This search looks for the biaxial strain in its plane at which the density of states near the Fermi level of SrHfTe6 (single layer) comes to 0.391 states/eV per atom, within 0.006 states/eV per atom, using PBEsol in VASP 6.6.1. Our setup supports runs at 0, +1, +2 and +4 % only.

The search begins at 0 %, with a result of 0.365 states/eV per atom.

The opening run at the extreme setting falls short of the target. This leaves settings on one side only, and +1 % comes next, with a result of 0.392 states/eV per atom.

This value falls within the tolerance, and the search concludes.

Interpolated between the runs, exactly 0.391 states/eV per atom lies at roughly +0.96 %.